Choosing the share of Al replaced by In that gives Al6SbAs3P2 (Cm) a target lattice parameter b

Problem: at which share of Al replaced by In does the lattice parameter b of Al6SbAs3P2 (Cm) reach 12.81 Å, within 0.04 Å? We answer this with PET-MAD-S 1.6 calculations in UPET 0.3.1. Calculations are available only at the following settings: 0, 16.7, 66.7, 83.3 and 100 %.

A first calculation at 66.7 % returns 12.64 Å.

The value is too low, but one result does not show the direction. A second run at 83.3 % gives 12.80 Å. With this result inside the tolerance, the search ends after two runs.